### Band gap of Sc2O3 (R-3c) as a function of share of Sc replaced by Ga

At which share of Sc replaced by Ga does Sc2O3 (R-3c) reach a band gap of 2.66 eV, within 0.10 eV? Runs with PBE in VASP answer this. Only 0, 37.5, 50, 75 and 100 % are open for calculation.

The first calculation, at 100 %, returns 2.40 eV. Starting at an end of the range gave a value that was too low. That leaves settings on one side only. The next run uses 50 % and gives 3.61 eV.

The results at 50 % and 100 % lie on either side of the target. 75 % gives 3.07 eV. Between 75 % and 100 % there is no further setting, and neither hits 2.66 eV within tolerance. Best result: 100 %, at 2.40 eV. Interpolating linearly between the two gives about 90 % for the target.